### Steering the maximum zone-centre phonon frequency without LO shift of InP (zinc blende) with the biaxial strain in the (110) plane

At what biaxial strain in the (110) plane does the maximum zone-centre phonon frequency without LO shift of InP (zinc blende) reach 291.5 cm⁻¹, within 1.0 cm⁻¹? Calculations with PBEsol in VASP answer the question. The calculations could be run only at -2, -1, 0, +1 and +2 %.

A first run at 0 % returns 295.5 cm⁻¹. So far the value is too high. To learn which way to move, we also run at +1 %. That gives 291.6 cm⁻¹. This result is close enough to the target of 291.5 cm⁻¹. The search is over after two runs.